# Matching a desired surface energy among films with (010) faces

Calculations with PET-OMat-S+D3(BJ) in UPET, one candidate at a time, are used to find which of 11 films with (010) faces has a surface energy of 0.52 J/m², allowing 0.05 J/m². Previous calculations supply the starting point here, namely the mean nearest-neighbour distance of each candidate:

\begin{tabular}{lrrr}
\hline
candidate & crystal structure & film & mean nearest-neighbour distance (Å) \\
\hline
ScNbSi2(010) & Pmn2\_1 & 6.9 Å & 2.496 \\
CsRbSiI5Br(010) & Imm2 & 11.9 Å & 2.889 \\
BiSbSe3(010) & Cc & 14.9 Å & 2.698 \\
NbGaO4(010) & Cmmm & 10.0 Å & 1.969 \\
Mg4TeSe3(010) & Cm & 4.3 Å & 2.546 \\
AlInAsP(010) & Pm & 6.1 Å & 2.431 \\
AlGaIn3As3N2(010) & Cm & 7.8 Å & 2.155 \\
GaIn4AsP4(010) & Cm & 4.1 Å & 2.452 \\
Zn2SO(010) & Cm & 10.4 Å & 2.036 \\
GaInN2(010) & Pmc2\_1 & 5.9 Å & 1.967 \\
GaIn2SbAs2(010) & Cm & 4.3 Å & 2.541 \\
\hline
\end{tabular}

For films with (010) faces, previous calculations show that those with a larger mean nearest-neighbour distance usually have a lower surface energy, and the search makes use of this trend.

To start with, GaIn4AsP4(010) is calculated and gives 0.66 J/m². The value lies above the target. A larger mean nearest-neighbour distance is needed, and GaIn2SbAs2(010), with 2.541 Å, gives 0.54 J/m². The result sits close enough to the target to settle the matter, and the search ends with this crystal after two runs.